# Finding the biaxial strain in the (10-10) plane that gives Ga6As5P (P3m1) a wanted density

For Ga6As5P (P3m1), we look for the biaxial strain in the (10-10) plane that brings the density to 5.14 g/cm³, within 0.02 g/cm³. Each setting is calculated with PBEsol, using VASP. The available settings are -2.4, -1.2, 0, +1.2 and +2.4 %. Runs at other values are not possible.

Starting at -2.4 %, the value comes out as 5.31 g/cm³.
Current value: too high. Because stretching a crystal usually lowers its density, the search moves toward -1.2 %. Result: 5.22 g/cm³.
The linear estimate from the last two runs is about -0.1 %. The nearest setting that can be used is 0 %. It gives 5.13 g/cm³.
That is close enough to the target 5.14 g/cm³, and the search ends after three runs.